### Screening of crystals of two elements for a specified minimum direct gap

To determine which of 11 crystals of two elements has a minimum direct gap of 0.9 eV (tolerance 0.2 eV), successive PBEsol+D3 calculations were performed in GPAW 26.7.0, one candidate at a time. The geometries were taken from earlier relaxations performed with r2SCAN+D3(BJ). For each candidate the mean atomic mass is already available, and the values are listed below.

```
candidate  structure  mean atomic mass (u)
InTe           P-6m2                 121.2
AsI3             R-3                 113.9
BeCl2           Ibam                  26.6
BeTe           P-3m1                  68.3
H2O         I4_1/amd                   6.0
SnS2       CdI2 type                  60.9
H2O           P4_2nm                   6.0
BiTe2           C2/m                 154.7
SbI3             R-3                 125.6
GaSe           P-6m2                  74.3
GaTe            C2/m                  98.7
```

In previous work on crystals of two elements, crystals with a higher mean atomic mass were found for the most part to have a smaller minimum direct gap. This observation informed the order in which candidates were examined.

1. The initial candidate was BeTe, whose minimum direct gap came out at 2.5 eV.
2. The result lies above the target. The next candidate, GaTe, has a higher mean atomic mass (98.7 u) and gave 0.9 eV.

This crystal thus satisfies the target of 0.9 eV and concludes the search.